ZrHfMo2N4 (Pmm2): setting the volume per atom by biaxial strain in the (001) plane

Sought here is the biaxial strain in the (001) plane that gives ZrHfMo2N4 (Pmm2) a volume per atom of 10.92 Å³ within 0.02 Å³. The values come from SevenNet-0 in SevenNet. Sampling is restricted to -2, -1, 0, +1 and +2 %, with nothing in between.

First run: 0 %, giving 11.10 Å³. The value so far is too high. Since stretching a crystal usually gives it more volume, the next run moves to -2 %, which gives 10.93 Å³. The target of 10.92 Å³ is met within the tolerance, and the search is complete after two runs.